# Finding the biaxial strain in the (001) plane that gives NaIO4 (I4_1/a) a chosen electronic permittivity

We want to find the biaxial strain in the (001) plane at which NaIO4 (I4_1/a) has an electronic permittivity of 3.050, with a tolerance of 0.009. To do this, we run PBE calculations in VASP at several settings. The calculations can only be run at the following settings: -3, -1.5, 0, +1.5 and +3 %.

Our first calculation is at 0 %. The result is 3.115. We are above the target. To learn which way to go, we need a second run, and at -3 % it gives 3.186. Drawing a straight line through the last two results, we expect the target near +2.7 %. We take the closest setting we can, +3 %, and get 3.026. The last two runs define a straight line, and it meets the target at about +2.1 %. Since +1.5 % is the nearest setting we can use, we run there and find 3.071. The search ends without a setting that meets the target. The target of 3.050 lies between the results for +1.5 % and +3 %, which are neighbouring settings, but neither result is within the tolerance. The closer of the two is +1.5 %, with 3.071. A straight line between the two results reaches the target at about +2.2 %.

Here are the same runs again as a table, in the order in which they were made.

```
strain (%)  electronic relative permittivity
0                                      3.115
-3                                     3.186
3                                      3.026
1.5                                    3.071
```